Question: at which biaxial strain in the (11-20) plane does In2O3 (R-3c) reach a minimum direct gap of 1.07 eV, to within 0.01 eV? The answer comes from PBEsol calculations run in GPAW. Runs exist for -1, 0, +1 and +2 % and for no other settings.

Starting at 0 %, we get 1.15 eV. The target is lower than that, but one point isn't enough to know which way to go. A run at +1 % gives 1.07 eV. That result is within the tolerance, which ends the search.